We look among 10 crystals of space group Pnma that contain tin for one with a formation energy of −0.444 eV/atom, to within 0.070 eV/atom. Each candidate is calculated separately with PBE+U in VASP 6.6.1.

The mean atomic mass is already known for every candidate and is listed below.

```
candidate   mean atomic mass (u)
GdCoSn                     111.6
MgCoSnO4                    38.0
EuPtSn                     155.2
MnZnSnO4                    43.3
Cs2CoSnO3                   70.2
KFeSnO4                     39.7
GdAu2Sn4                   146.6
EuNi2Sn3Pb                 119.0
MnSnBO4                     35.5
GdMgSn                     100.1
```

For crystals of space group Pnma that contain tin, previous results indicate that the formation energy mostly rises with the mean atomic mass: a higher mean atomic mass tends to mean a higher formation energy. The choice of candidate follows this trend.

Run 1: KFeSnO4, giving −1.818 eV/atom. The result falls short, so we pick EuNi2Sn3Pb, with a higher mean atomic mass of 119.0 u. Its result is −0.270 eV/atom. The last two results, joined by a straight line, indicate a mean atomic mass of about 110.1 u. The next candidate is therefore GdCoSn, whose mean atomic mass of 111.6 u is closest, and the calculation gives −0.440 eV/atom. This crystal meets the target of −0.444 eV/atom within the tolerance, so it is the one we were looking for, found after three runs.